Question: at which share of Cs replaced by Rb does the volume per atom of CsI (CsCl type) come to 46.1 Å³, within 0.2 Å³? I answer it with PBEsol calculations in VASP. Only 0, 33.3, 66.7 and 100 % can be computed, so I stay with those.

I start at 33.3 %. It gives 44.6 Å³. That is below the target. I cannot yet tell the direction, so I run 100 % as well. Result: 41.3 Å³. Drawing a straight line through the last two results, I expect the target at about 3 %. At 0 %, the nearest setting, the result is 46.0 Å³. This result is within the tolerance, so no further runs are needed.